For AlInP2 (R3m), we search for the biaxial strain in the (0001) plane that brings the band gap to 0.892 eV. A result within 0.040 eV counts as a match. The method is PBEsol, and the program is GPAW. The runs are limited to -3.6, -2.4, -1.2 and 0 %.

At -1.2 %, the first run gives 1.136 eV.

This is above the target. We cannot yet tell which way to move. A second run at -3.6 % gives 0.795 eV.

We draw a straight line through the last two results. It meets the target at about -2.9 %. So we run at -2.4 %, the closest available setting, and get 0.978 eV.

Between -3.6 % and -2.4 % there is no other setting. The target of 0.892 eV lies between their results, but neither is within the tolerance. The closest is -2.4 %, with 0.978 eV. A linear estimate gives about -3.0 %.